We wanted to find the biaxial strain in the (0001) plane at which the in-plane stress of Zr3Hf2CN4 (R-3m) came to 2.743 GPa, within 0.500 GPa, and answered this with r2SCAN calculations in VASP. Calculations were limited to the settings -1, -0.5, +0.5 and +1 %.

We began at -0.5 % and obtained -2.443 GPa.
Given a value that was too low, and given that more stretching needs more tensile stress, the search moved to +1 %. The calculation returned 4.854 GPa.
According to a straight line through the two latest points, the target lay near +0.57 %. A run at +0.5 %, as close to this as possible, gave 2.435 GPa.
The value was within the tolerance of the target, which ended the search.